This section looks for the pressure at which the mean nearest-neighbour distance of Ru (hcp) is 2.6441 Å, within 0.0010 Å. All runs use PBE in GPAW 26.7.0. The accessible settings are limited to 0, 2.5, 5, 7.5 and 10 GPa, and no intermediate values can be run.

The first run, at 0 GPa, gives 2.6570 Å. So far the result is too high, and pressure usually brings the atoms closer together. This points to 2.5 GPa as the next setting, which yields 2.6503 Å.

From a linear estimate through the last two runs, the target lies near 4.8 GPa. The run at 5 GPa, the closest available, gives 2.6438 Å. This meets the target of 2.6441 Å within the tolerance, and no further runs are needed after three runs.